A target maximum zone-centre phonon frequency without LO shift among crystals that contain selenium

The target is a maximum zone-centre phonon frequency without LO shift of 192.81 cm⁻¹, within 4.00 cm⁻¹. The candidates are 9 crystals that contain selenium. Each is calculated in turn with PBEsol+D3 in SIESTA. Each candidate's mean nearest-neighbour distance was calculated before. The values are listed here.

| candidate | mean nearest-neighbour distance (Å) |
|---|---|
| ZnSe (wurtzite) | 2.44 |
| ZnCdSe2 (P3m1) | 2.50 |
| Cd5TeSe2S2 (I-4m2) | 2.57 |
| Ga2SeS (R3m) | 2.40 |
| Al2SeS (R3m) | 2.39 |
| ZnCdSe2 (R3m) | 2.49 |
| CdHgSeS (P3m1) | 2.53 |
| In2SeS (R3m) | 2.59 |
| InSbTeSe2 (R3m) | 2.82 |

For crystals that contain selenium, mean nearest-neighbour distances and maximum zone-centre phonon frequencies without LO shift mostly move in opposite directions in earlier results. So a larger mean nearest-neighbour distance points to a lower maximum zone-centre phonon frequency without LO shift. The choice follows this rule.

We start with Cd5TeSe2S2. The result is 298.29 cm⁻¹. This is too high. So a crystal with a larger mean nearest-neighbour distance comes next. That is InSbTeSe2, with a mean nearest-neighbour distance of 2.82 Å. It gives 191.72 cm⁻¹. This crystal meets the target of 192.81 cm⁻¹. The search stops here.